We search for the biaxial strain in the (001) plane at which the density of NbWO5 (Amm2) reaches 5.82 g/cm³ within 0.02 g/cm³, computing each run with SevenNet-0 in SevenNet. The setup permits runs at -2.4, -1.2, 0, +1.2 and +2.4 %. No intermediate or further settings enter the calculation.

We begin with a run at −2.4 %. It gives 6.12 g/cm³. The current value is too high. Since stretching a crystal usually lowers its density, the search moves to −1.2 %, which gives 6.02 g/cm³. A straight line through the last two runs reaches the target at about +1.2 %. The nearest available setting is +1.2 %, and it gives 5.83 g/cm³. This is close enough to the target of 5.82 g/cm³, and the protocol ends after three runs.